Search of crystals of space group P-3m1 that contain bromine for a wanted minimum direct gap

Here the task is to pick, out of 9 crystals of space group P-3m1 that contain bromine, one whose minimum direct gap is 3.86 eV, within 0.09 eV. Each candidate is run separately with r2SCAN in VASP 6.6.1. Earlier calculations give the mean nearest-neighbour distance of every candidate, listed below.

```
candidate   mean nearest-neighbour distance (Å)
Cs2MgCdBr6                               2.9317
Sc3C2Br                                  2.3860
KNaBr2                                   3.0847
Li6Br3N                                  2.3411
KTlBr2                                   3.3148
CsRbBr2                                  3.5259
CsKBr2                                   3.4193
KInBr2                                   3.3085
KAgBr2                                   3.0130
```

The choice is guided by a trend seen in earlier results for crystals of space group P-3m1 that contain bromine: a larger mean nearest-neighbour distance mostly goes with a larger minimum direct gap.

First up is CsKBr2, which gives 4.86 eV. With the last result too high, KNaBr2 follows (mean nearest-neighbour distance 3.0847 Å, which is smaller), and it gives 4.90 eV. Against expectation, KNaBr2 lands further from the target, which shows that mean nearest-neighbour distance isn't the only factor. To bring the value down, Cs2MgCdBr6 is next, as its mean nearest-neighbour distance is smaller (2.9317 Å). The result is 3.92 eV. It falls within the tolerance, so the crystal has been found.